## Distance to the site's neighbours of Mg6SnAs (Amm2) as a function of share of Mg replaced by Ag

Runs with PBEsol in VASP are used to find the share of Mg replaced by Ag at which Mg6SnAs (Amm2) reaches a distance to the site's neighbours of 3.0929 Å. A deviation of up to 0.0040 Å is accepted. Calculations can be done for 0, 4.17, 8.33 and 16.67 % and for no other setting.

First run: at 16.67 %, the value is 3.0693 Å. The first run sat at the edge of the available settings. Its value came out too low. All remaining candidates lie on one side, and 4.17 % is next. It yields 3.0951 Å. This result meets the target. The search stops after two runs.